Among 11 crystals that contain zirconium, we are looking for one with a volume per atom of 10.985 Å³, within 0.400 Å³. We compute the volume per atom for one crystal after another, using r2SCAN in VASP. To guide the choice we have the mean atomic mass for all candidates, as listed here.

```
candidate          mean atomic mass (u)
ZrFeCo (Imma)                        69
CaLi2ZrAs4 (P4mm)                    56
ZrTi2WSi4 (Pmm2)                     60
ZrWSn2S8 (C2/m)                      64
ZrNbO4 (P-4m2)                       41
ZrRuAs (P-62m)                       89
ZrTa (P-3m1)                        136
ZrHf2GeO8 (P2/m)                     54
ZrNb5N6 (Cmmm)                       53
ZrPdF6 (R-3)                         39
Zr3HfS8 (P-43m)                      59
```

We can use a trend from earlier results: among crystals that contain zirconium, the mean atomic mass and the volume per atom mostly rise together. So when the volume per atom should be larger, we pick a candidate whose mean atomic mass is higher.

1. We begin with ZrRuAs. The calculation gives 16.430 Å³.
2. The result exceeds the target, so a lower mean atomic mass is needed. ZrHf2GeO8 has 54 u and gives 11.765 Å³.
3. A straight line through the two latest results crosses the target at a mean atomic mass of about 48 u. So we pick ZrNb5N6, with 53 u, and get 10.975 Å³.

So this crystal is the one we wanted, and we are done.